The candidates are 8 films that contain magnesium. The goal is an ionisation energy of 6.379 eV, within 0.040 eV. Each candidate is calculated separately with r2SCAN+D3(BJ)-ATM in the unnamed code. Earlier calculations provide the starting data. The table lists the band gap for each candidate.

<table>
<tr><th>candidate</th><th>crystal structure</th><th>film</th><th>band gap (eV)</th></tr>
<tr><td>MgZn2O3(11-20)</td><td>P3m1</td><td>9.8 Å</td><td>2.10</td></tr>
<tr><td>MgGeN2(100)</td><td>Pna2_1</td><td>13.8 Å</td><td>1.82</td></tr>
<tr><td>Mg3Cd2O5(010)</td><td>Immm</td><td>6.7 Å</td><td>2.20</td></tr>
<tr><td>Li2MgZrO4(100)</td><td>I-4m2</td><td>10.5 Å</td><td>3.59</td></tr>
<tr><td>Mg4VO5(001)</td><td>I4/m</td><td>6.4 Å</td><td>0.37</td></tr>
<tr><td>Mg2ZnCd2S5(100)</td><td>Imm2</td><td>6.0 Å</td><td>2.51</td></tr>
<tr><td>MgH2(100)</td><td>rutile</td><td>20.1 Å</td><td>3.89</td></tr>
<tr><td>MgZnO2(11-20)</td><td>R-3m</td><td>6.0 Å</td><td>1.39</td></tr>
</table>

Earlier results for films that contain magnesium show that those with a larger band gap mostly have a higher ionisation energy. This guides the choice of candidates.

1. The first candidate is MgZnO2(11-20). Its ionisation energy comes out as 5.034 eV.
2. This result is too low. The next candidate therefore has a larger band gap. It is Mg2ZnCd2S5(100), with a band gap of 2.51 eV. Its result is 6.098 eV.
3. Since the value is too low, the next crystal needs a larger band gap. Li2MgZrO4(100) has a band gap of 3.59 eV. Its calculated value is 5.431 eV.
4. For Li2MgZrO4(100), the value went the wrong way. The band gap alone does not determine the result. The search goes on. Since the value is too low, the next crystal needs a larger band gap. MgH2(100) has a band gap of 3.89 eV. Its calculated value is 6.382 eV.

This crystal is the one that was looked for. The search ends here.